**Finding the pressure at which KF (rock salt) reaches a target minimum direct gap**

The task is to find the pressure at which KF (rock salt) has a minimum direct gap of 6.530 eV, to within 0.050 eV. Calculations with PBEsol, performed in GPAW, provide the answer. Calculations can be carried out only at the following settings: 0, 3, 6 and 9 GPa.

Starting at 0 GPa, the value comes out as 6.170 eV. An extreme setting was tried first. Its result falls short of the target, which leaves settings on one side only. Next: 6 GPa, with 6.886 eV. According to a straight line through the last two points, the target lies at roughly 3.0 GPa. At 3 GPa, the nearest available setting, the value is 6.564 eV. With this value the target of 6.530 eV is met within the tolerance, and the search is finished.